Here we search for a band gap of 3.93 eV, within 0.20 eV, among 13 crystals that contain strontium. Candidates are calculated one at a time with r2SCAN in the unnamed code. Earlier calculations give the formation energy of each candidate, listed in the table below.

```
candidate,formation energy (eV/atom)
SrHfGa2O6 (Imm2),-2.71
SrSi2 (P6/mmm),-0.36
SrSnS3 (P6_3mc),-1.12
Sr4Zr2HfTiO12 (P4/m),-3.56
BaSr2Ti3O9 (P-3m1),-3.44
SrTiO3 (I4/mcm),-3.46
BaSrNbAlO6 (I4/mmm),-3.20
BaSrO2 (P4/mmm),-2.82
SrCl2 (Pnnm),-2.81
Sr4Ca2Li3Pt3 (P1),-0.53
SrZrAg2Te4 (Cmm2),-0.86
Sr4GeSnO8 (C2/m),-2.66
BaSrZrHfO6 (P2/m),-3.61
```

Among crystals that contain strontium, earlier results show the band gap mostly falling as the formation energy rises: a higher formation energy usually means a smaller band gap. This guides the search.

For SrSnS3, our first candidate, the calculation gives 0.54 eV. The value is too low, so we choose BaSr2Ti3O9, which has a lower formation energy of -3.44 eV/atom. The calculation gives 2.22 eV. We need a higher result, which points to a lower formation energy. BaSrZrHfO6, with -3.61 eV/atom, gives 3.94 eV. That meets the target of 3.93 eV within the tolerance, so this is the crystal we wanted.